Among 11 crystals of space group R3 that contain oxygen, we look for one whose volume per atom is 8.93 Å³, to within 0.10 Å³. Each candidate is calculated separately with PBEsol, using Quantum ESPRESSO 7.5.

Each candidate comes with a known mean atomic mass, listed here.

| candidate | mean atomic mass (u) |
|---|---|
| Ti2CdSnO6 | 42 |
| ScTiAlBiO6 | 42 |
| Li7TiO6 | 14 |
| Li2ZrSO6 | 23 |
| Sc4Al3GaO12 | 26 |
| Mg2Zn3CdO6 | 38 |
| InCuSn2O6 | 51 |
| Mg2GeSnO6 | 34 |
| ScInO3 | 42 |
| ScGa2BiO6 | 49 |
| Li2TaPO6 | 32 |

The choice is guided by what earlier results show for crystals of space group R3 that contain oxygen. Within this group, a higher mean atomic mass mostly comes with a larger volume per atom.

For Ti2CdSnO6, the first crystal we calculate, the volume per atom is 12.30 Å³.

Since the value is too high, the next candidate should have a lower mean atomic mass. We take Li7TiO6, with 14 u, which gives 8.85 Å³.

With this, the target of 8.93 Å³ is met, and the search among the crystals ends.